The task is to find, among 10 crystals that contain platinum, a crystal with a density of states near the Fermi level of 0.27 states/eV per atom within 0.05 states/eV per atom. We calculate one candidate after another with optB86b-vdW, using VASP.

The table below lists the volume per atom for each candidate, taken from earlier calculations.

| candidate | volume per atom (Å³) |
|---|---|
| Ni3Pt (Cu3Au type) | 11.94 |
| FeNiPdPt (Pmmm) | 13.34 |
| FeCo2Pt (P2/m) | 12.28 |
| Pt3Re (I4/mmm) | 15.06 |
| TiPtSiGe (Pmn2_1) | 16.14 |
| NiPdPtRu (Pmmm) | 13.67 |
| NbPt2 (I4/mmm) | 16.24 |
| Pt3TeSe5 (P3m1) | 21.23 |
| CoNiPdPt (Pmmm) | 13.05 |
| NiPtSn2 (P-3m1) | 18.76 |

To choose the next candidate, I rely on earlier results for crystals that contain platinum: those with a larger volume per atom mostly have a lower density of states near the Fermi level.

For the first candidate, FeCo2Pt, we obtain 0.94 states/eV per atom.

This is above the target, so we pick a crystal with a larger volume per atom next: NbPt2, with a volume per atom of 16.24 Å³. It gives 0.49 states/eV per atom.

The last two results suggest, by a straight line, a volume per atom of about 18.18 Å³ for the target. Among the candidates left, NiPtSn2 (18.76 Å³) is nearest, and its result is 0.44 states/eV per atom.

With the result above the target, we turn to a larger volume per atom. The candidate Pt3TeSe5 has a volume per atom of 21.23 Å³ and gives 0.30 states/eV per atom.

The result for Pt3TeSe5, 0.30 states/eV per atom, meets the target, and we stop after four runs.